At which pressure does the lattice parameter a of BiFeO3 (R3m) come to 5.361 Å, within 0.008 Å? The question was answered with PBEsol calculations carried out in VASP 6.6.1. Runs are available at 0, 4, 8, 12 and 16 GPa and at no other settings, which means the setting in question can only be one of these.

At 0 GPa, the first value obtained is 5.421 Å. It is known that pressure usually shortens the lattice parameters. With the current value too high, this pointed the search toward 4 GPa, and the run there gave 5.363 Å. Since the value is within the tolerance, the search ends at this run, having used two runs in total.